## Finding the strain along [1-100] under uniaxial stress that gives GeSn2Te3 (P-3m1) the wanted mean nearest-neighbour distance

So here's the problem: for GeSn2Te3 (P-3m1), what strain along [1-100] under uniaxial stress gives a mean nearest-neighbour distance of 3.0164 Å, to within 0.0007 Å? We'll work it out with LDA calculations in GPAW. Runs exist for -1.2, 0, +1.2 and +2.4 %. Those are the only settings we can pick from.

Starting at 0 %, the result is 3.0242 Å. The current value is too high. It is known that stretching a crystal usually moves its atoms apart. Following that, the next setting is −1.2 %, with a result of 3.0160 Å. This is close enough to the target of 3.0164 Å, and we can stop. For exactly 3.0164 Å, interpolation between the runs gives a setting of about −1.14 %.